**Searching point defects in crystals that contain arsenic for a wanted change in volume per atom**

This search goes through 13 point defects in crystals that contain arsenic to find a change in volume per atom of 0.8 %, within 0.2 %. We calculate the change in volume per atom with SCAN in VASP for one crystal at a time. The following table collects the distance to the site's neighbours of the candidates, as earlier calculations give it.

| candidate | crystal structure | defect | mean distance to neighbours (Å) |
|---|---|---|---|
| Al2Ga4SbAs5 | P3m1 | 25% Be | 2.351 |
| In7As2P5 | R3m | 20% Sn | 2.822 |
| AlIn3As4 | R3m | 25% Si | 2.575 |
| Sn4As3 | R-3m | 8.33% P | 2.806 |
| InAs | zinc blende | 12.5% Re | 2.399 |
| In3SbAs2 | I-4m2 | Te-doped, cell of 30 atoms | 2.904 |
| AlInAsP | P3m1 | Pb-doped, cell of 36 atoms | 2.751 |
| LaAsTe | Pnma | 25% Se | 2.539 |
| Ga2InAs2P | P3m1 | 25% S | 2.572 |
| AlGa5As4P2 | Pm | 25% Ge | 2.449 |
| In5AsP4 | R3m | S-doped, cell of 40 atoms | 2.654 |
| AlIn2SbAs2 | P3m1 | Hg-doped, cell of 24 atoms | 2.706 |
| Ga6InSb5As2 | R3m | 16.7% Cd | 2.776 |

Earlier results for point defects in crystals that contain arsenic show that those with a larger distance to the site's neighbours mostly have a larger change in volume per atom, and this guides the choice of the next candidate.

The search starts with InAs with 12.5% Re, whose change in volume per atom comes out as −2.9 %. Too low, so we pick a crystal with a larger distance to the site's neighbours, namely Pb-doped AlInAsP at 2.751 Å. It yields 2.3 %. A linear estimate gives a distance to the site's neighbours of about 2.649 Å. S-doped In5AsP4 comes nearest among the remaining candidates, with 2.654 Å, and its result is 0.9 %. The crystal thus fulfils the condition, and the search ends after three runs.